The aim is to find the biaxial strain in the (001) plane for which CaMgSi2O6 (C2/c) has an in-plane stress of -2.57 GPa, to within 0.50 GPa. Calculations with LDA, carried out in VASP, serve this purpose. Only the settings -2, -1, +1 and +2 % are accessible to calculation.

At +2 %, the first run produces a value of 4.53 GPa.

The result so far is too high. The relation that more stretching needs more tensile stress determines the side on which the search continues, and the calculation at -1 % yields -2.68 GPa. With this result the target of -2.57 GPa is met within the tolerance, and the search is complete.